Choosing the biaxial strain in the (001) plane that gives TaNbRu2 (P4/mmm) a wanted Fermi velocity

This search concerns TaNbRu2 (P4/mmm) and its Fermi velocity. The target is 3.573 ×10⁵ m/s, with a tolerance of 0.030 ×10⁵ m/s. The setting to vary is the biaxial strain in the (001) plane, and the runs use PBEsol in GPAW. The only settings that can be computed are -1.6, -0.8, 0, +0.8 and +1.6 %.

At 0 %, the first run gives 3.953 ×10⁵ m/s. The first value lies above the target. One run cannot tell which way to move. A second run at +1.6 % gives 3.576 ×10⁵ m/s. This value is close enough to 3.573 ×10⁵ m/s. The search ends after two runs.